We look for the biaxial strain in the (010) plane that brings the volume per atom of CdHgTeSe (Pmm2) to 30.96 Å³. A deviation of 0.07 Å³ is allowed. The method is PBEsol, in VASP. Runs are possible only at -4.5, -3, -1.5 and 0 %.

At 0 %, the first run gives 31.46 Å³. So far the value is too high. Since stretching a crystal usually gives it more volume, we move to -1.5 %. The result is 30.98 Å³. This is within the tolerance of the target value. We stop here after two runs.